Which of 13 crystals that contain selenium has a band gap of 0.38 eV, within 0.03 eV? To answer this, candidates are calculated one after another with PBE+D3 in Quantum ESPRESSO. All structures used here had first been relaxed with PBE+D3(BJ). The following table gives the known mean atomic mass of each candidate.

\begin{tabular}{lrr}
\hline
candidate & structure & mean atomic mass (u) \\
\hline
SnSeS & C2/m & 76.6 \\
BiSbTe2Se & P2/m & 133.0 \\
Bi2TeSeS & R3m & 131.3 \\
InSbTe2Se & P2\_1/m & 114.2 \\
Hg3SeS2 & C2 & 124.1 \\
Ga2TeSe & P-3m1 & 86.5 \\
In2Se3 & P-3m1 & 93.3 \\
GaInSe2 & P6\_3mc & 85.6 \\
Li2Be2SeC & P4mm & 20.5 \\
MgSe2 & I4/mmm & 60.7 \\
As2Te2Se & R-3m & 96.8 \\
Bi4Se3 & R-3m & 153.3 \\
BiSbTe2Se & P2\_1/m & 133.0 \\
\hline
\end{tabular}

Earlier results for crystals that contain selenium show that those with a higher mean atomic mass mostly have a smaller band gap. This was used to guide the choice of the next candidate.

BiSbTe2Se (P2/m) is calculated first, with a result of 0.00 eV. Since the value is too low, the next candidate is As2Te2Se, with a lower mean atomic mass of 96.8 u. Its result is 0.24 eV. A straight line through the last two results puts the target at a mean atomic mass of about 75.7 u. Of the remaining candidates, SnSeS comes nearest (76.6 u), and it gives 0.71 eV. The last two results give a linear estimate of about 90.8 u for the mean atomic mass. Among the candidates left, In2Se3 is closest with 93.3 u, and its result is 0.00 eV. From a straight line through the last two results, the target should lie at a mean atomic mass of about 84.4 u. GaInSe2, at 85.6 u, is the nearest of those left and gives 0.39 eV. This is within the tolerance, and the search ended after five runs with this crystal.